**Which pressure gives MgZnO2 (P-4m2) the mean nearest-neighbour distance I wanted**

Here the goal is a mean nearest-neighbour distance of 1.935 Å for MgZnO2 (P-4m2), to within 0.003 Å, by adjusting the pressure. I did the calculations with PBEsol in Quantum ESPRESSO. For this I'm restricted to runs at 0, 4, 8 and 12 GPa.

I started at 0 GPa and got 1.970 Å.

The current value is too high. I went to 8 GPa because pressure usually brings the atoms closer together, and that run returned 1.933 Å.

That is within the tolerance, so I stopped there.

Between the runs, an interpolation puts exactly 1.935 Å at about 7.57 GPa.